# Finding the biaxial strain in the (110) plane that gives Na2O (antifluorite) a target minimum direct gap

Which biaxial strain in the (110) plane brings the minimum direct gap of Na2O (antifluorite) to 1.71 eV, give or take 0.01 eV? The answer comes from PBE calculations in SIESTA 5.4.2. Results are available for 0, +0.8, +1.6 and +2.4 %, and nowhere in between.

Starting at 0 % gives a value of 1.82 eV. With the first run at an extreme setting and a result above the target, there is no room to go further out. The search continues with +0.8 % and obtains 1.76 eV. Following a straight line through the last two points, the target should be reached near +1.47 %. At +1.6 %, the closest available setting, the result is 1.71 eV. With the target of 1.71 eV met within the tolerance, the search ends.